The question is at which biaxial strain in the (0001) plane the minimum direct gap of CaGaSiH (P3m1) reaches 1.445 eV, within 0.030 eV. Calculations with HSE06 in VASP are used to answer it. All calculations start from structures that had been relaxed with PBEsol. Runs can be carried out at -1.5, 0, +1.5 and +3 %, and at no other setting.

Starting at +1.5 %, the calculation returns 1.643 eV. The result lies above the target. A single run gives no direction, so the next run is at -1.5 %. This yields 1.983 eV. A straight line through the last two runs reaches the target at about +3.2 %. The nearest available setting is +3 %, which gives 1.465 eV. With this value the target is reached within the tolerance. The search is complete.